Matching a wanted ionisation energy with one of the single layers

To find which of 13 single layers has an ionisation energy of 5.910 eV, within 0.100 eV, we run HSE06@PBE calculations in GPAW 26.7.0 on one candidate at a time. The structures used here come from an earlier relaxation with r2SCAN, a different method.

We start from the band gap values of the candidates, which come from earlier calculations:

\begin{tabular}{lr}
\hline
candidate & band gap (eV) \\
\hline
Mg3SiPb2Cl18 & 2.90 \\
WSe2 & 2.00 \\
Sb2AsPS8 & 1.74 \\
Al4GaInTe3Se3 & 2.51 \\
ZrBr2 & 1.14 \\
Al4Se3S & 2.70 \\
BiSbSe3 & 1.12 \\
GaN & 3.54 \\
Zr3TeSeS4 & 1.63 \\
Tl2Se & 1.63 \\
SnPHO3 & 5.24 \\
WO2 & 2.17 \\
RbF & 6.62 \\
\hline
\end{tabular}

Among single layers, a larger band gap mostly goes with a higher ionisation energy, according to earlier results. This helps us choose. First comes Sb2AsPS8: 6.114 eV. To come down, we choose Zr3TeSeS4, whose band gap is smaller, at 1.63 eV. Its result is 6.287 eV. Against the rule of thumb, Zr3TeSeS4 took us away from the target. The band gap alone does not decide the result, so the search goes on. Since the value is too high, the next candidate has a smaller band gap: BiSbSe3 with 1.12 eV, giving 5.899 eV. That matches 5.910 eV closely enough, and we have found our crystal.